The question for Si5Ge (I-4m2) is at which biaxial strain in the (110) plane its mean nearest-neighbour distance reaches 2.364 Å, within 0.001 Å. We answer it with PBE calculations in VASP 6.6.1. The setup allows runs at -1.5, -1, -0.5 and 0 % only, and nothing in between.

The search begins at -1 %, with a result of 2.369 Å. Our current value was too high. Physics helps here: stretching a crystal usually moves its atoms apart. That fixes the side of the next setting, -1.5 %, and the run there gave 2.364 Å. This lies close enough to the target value of 2.364 Å, so no further runs are needed.